Sought here is the pressure that gives SiGeN2O (Cc) a lattice parameter c of 4.974 Å within 0.004 Å. The values come from PET-OMat-S in UPET. Runs are possible only at 0, 2, 4 and 6 GPa.

At 0 GPa, the first run gives 5.029 Å.
The value so far is too high. Since pressure usually shortens the lattice parameters, the next run moves to 4 GPa, which gives 4.975 Å.
This falls within the tolerance, so the search for 4.974 Å ends with two runs.